The mean nearest-neighbour distance of Mo2TeSeS2 (P3m1) as a function of biaxial strain in the (0001) plane

The question is which biaxial strain in the (0001) plane gives Mo2TeSeS2 (P3m1) a mean nearest-neighbour distance of 2.4949 Å, within 0.0010 Å. Runs at several settings with rev-vdW-DF2 in Quantum ESPRESSO answer it. For reference, the available settings are -3, -2, -1 and 0 %, and no others.

We begin at -2 %, which gives 2.4814 Å. The current value is too low. From physics, stretching a crystal usually moves its atoms apart, so the search steps to 0 %. This gives 2.4946 Å. This meets the target: at 0 %, the value is 2.4946 Å, after two runs in all.